The aim was to find which of 12 crystals of three elements has a formation energy of -1.2800 eV/atom to within 0.1000 eV/atom. Candidates were calculated one after another with Quantum ESPRESSO at the PBEsol level.

Values of the volume per atom are available from earlier calculations for all candidates and are collected in the following table.

```
candidate,volume per atom (Å³)
YTaO4 (P2/c),12.1
Si3SnO8 (C2/m),8.9
ScIn3B3 (R3m),20.3
InAsO4 (P3_121),14.9
MgGeO3 (R32),9.7
Ta2MoB6 (R-3m),8.9
Ta2RuN3 (P-62m),10.9
Mg5ZnO6 (C2/m),9.4
AlIn5Cu3 (P3m1),19.5
Ta2VN3 (R32),9.9
NbFeO4 (Cmmm),11.0
CdPbS2 (Pmn2_1),23.6
```

For crystals of three elements, earlier results indicate that the formation energy is mostly higher when the volume per atom is larger. This relation was applied in selecting the candidates.

1. The first candidate was CdPbS2, for which a formation energy of -0.4977 eV/atom was obtained.
2. A crystal with a smaller volume per atom was required, since the result was too high. For ScIn3B3, with 20.3 Å³, the calculation yielded 0.4773 eV/atom.
3. The value for ScIn3B3 runs against the assumed trend and lies further from the target, which shows that more than the volume per atom is involved. Further candidates were considered. As the value was too high, YTaO4 was taken next because of its smaller volume per atom of 12.1 Å³. A value of -3.3596 eV/atom was obtained.
4. According to a linear estimate, the target corresponded to a volume per atom of about 16.5 Å³. The next candidate was InAsO4 (14.9 Å³), which gave -1.3241 eV/atom.

This crystal matches the target of -1.2800 eV/atom within the tolerance and was accordingly taken as the result of the search.